Here is how I searched 16 crystals of space group Fm-3m for a shear modulus of 63 GPa, to within 4 GPa. Each candidate was calculated separately with PET-MAD-S 1.6 in UPET. The table below lists the mean nearest-neighbour distance of each candidate, which I took from earlier calculations.

```
candidate   mean nearest-neighbour distance (Å)
AlPt7                                      2.77
AlRh7                                      2.68
Li3Pb                                      2.88
BaSrGe6                                    3.21
K6CdCl8                                    2.91
K2CaMgF6                                   2.20
LiInW2O6                                   2.13
BaSrSn6                                    3.48
Nb3Al                                      2.83
Ba2MgWO6                                   2.14
Ba2CaMoO6                                  2.16
Ba2MgWSe6                                  2.73
Cs2NaAlCl6                                 2.65
Ba2MgWS6                                   2.60
Nb3W                                       2.84
Cs2NaSbCl6                                 2.89
```

I chose with one rule in mind: for crystals of space group Fm-3m, earlier results show the mean nearest-neighbour distance and the shear modulus mostly move in opposite directions, so a larger mean nearest-neighbour distance points to a lower shear modulus. The first crystal I calculated was BaSrGe6, which gave 30 GPa. As the last result was too low, the search moved to a smaller mean nearest-neighbour distance and took Nb3W (2.84 Å), giving 29 GPa. The result for Nb3W moved away from the target, against the rule of thumb, so the mean nearest-neighbour distance clearly isn't all that counts. I carried on with the search. As the last result was too low, the search moved to a smaller mean nearest-neighbour distance and took Ba2MgWS6 (2.60 Å), giving 34 GPa. That was too low. I tried K2CaMgF6 next, with a mean nearest-neighbour distance of 2.20 Å, which is smaller, and found 32 GPa. K2CaMgF6 went the wrong way, contrary to what I expected from its mean nearest-neighbour distance. So mean nearest-neighbour distance is only part of the picture, and I continued. As the last result was too low, the search moved to a smaller mean nearest-neighbour distance and took LiInW2O6 (2.13 Å), giving 100 GPa. Too high. Next I took Ba2CaMoO6, whose mean nearest-neighbour distance is larger (2.16 Å), and got 66 GPa. That makes this the crystal I was after, matching 63 GPa closely enough.